This page records a search among 9 crystals that contain molybdenum for an elastic constant C11 of 621 GPa, with a tolerance of 10 GPa. Each candidate is calculated in turn with r2SCAN+rVV10 in VASP. The mean nearest-neighbour distance of each candidate is already known from earlier calculations and is listed below.

```
candidate  structure  mean nearest-neighbour distance (Å)
MoSeS          P-3m1                                2.448
MoSi2         P6_222                                2.553
MoTeS            R3m                                2.523
MoB2          P6/mmm                                1.964
MoTe2       P6_3/mmc                                2.724
MoAsBr           R3m                                2.569
W3MoS8         P-6m2                                2.407
WMoTe4         P-6m2                                2.722
W3MoTe8        P-6m2                                2.726
```

For crystals that contain molybdenum, previous results suggest that the elastic constant C11 is usually lower when the mean nearest-neighbour distance is larger. This steers the search.

Starting with W3MoTe8, the result is 135 GPa. Too low, then, so we look for a smaller mean nearest-neighbour distance and pick MoB2 (1.964 Å). The result is 622 GPa. This is the crystal we were looking for, so the search ends here.